A crystal with a set minimum direct gap among crystals of four elements

12 crystals of four elements are candidates. Target minimum direct gap: 0.652 eV, within 0.100 eV. Each is calculated in turn with PBE in Quantum ESPRESSO 7.5. From earlier calculations, the candidates have the following formation energies.

| candidate | formation energy (eV/atom) |
|---|---|
| Ti2AlCuO6 (R3) | -2.540 |
| Pb6TeSe2S3 (P4/mmm) | -0.517 |
| SiGe2Sn3O12 (P2) | -1.622 |
| Rb6ScAlO6 (Cm) | -1.926 |
| LaY2NbO7 (Cmcm) | -3.317 |
| La3Al2GaO9 (P-3m1) | -3.041 |
| Al4GaIn2N7 (Imm2) | -0.763 |
| KLiH2O2 (Amm2) | -1.262 |
| AlGa4As4P (Cm) | -0.386 |
| LuScAl2O6 (P4/mmm) | -2.968 |
| AlTlSiO4 (P6_3) | -2.483 |
| Sc2Al3BiO9 (Cmmm) | -2.544 |

The choice is guided by earlier results for crystals of four elements: where the formation energy is higher, the minimum direct gap is mostly smaller.

Beginning with Rb6ScAlO6, the result is 2.522 eV. To bring the result down, AlGa4As4P was tried, having a higher formation energy of -0.386 eV/atom. It gives 0.719 eV. This crystal lies within tolerance of the target, and the search is complete.